We want to find, among 9 crystals that contain cadmium, a crystal with a minimum direct gap of 1.854 eV, allowing 0.050 eV either way. The minimum direct gap is calculated for one candidate after another with sX-LDA in VASP. Before these calculations, the crystal structures had been relaxed with a different method, r2SCAN. Before starting, it helps to list what we already know: the mean atomic mass of every candidate.

```
candidate           mean atomic mass (u)
LaCdPO (R-3m)                         75
Zn3CdO4 (Pmm2)                        47
Cd2HgTe3 (P3m1)                      135
CdO (R3m)                             64
Cd2Pb2Te3Se (P3m1)                   138
Cd3TeSeS (Imm2)                       96
Zn3CdS4 (Pmm2)                        55
Zn2Cd2Te3Se (P3m1)                   102
Cd5Se4S (R3m)                         91
```

Earlier results tell us something helpful about crystals that contain cadmium: those with a higher mean atomic mass mostly have a smaller minimum direct gap. We let this guide the search.

We start with Zn3CdS4. The calculation gives 2.549 eV. We are above the target, so we go to Cd5Se4S, whose mean atomic mass of 91 u is higher. This gives 1.237 eV. A linear estimate from the last two results suggests a mean atomic mass of about 74 u. Among the crystals still left, LaCdPO is nearest, at 75 u. Its result is 1.854 eV. This is within the tolerance of the target, so this crystal is the one we were looking for.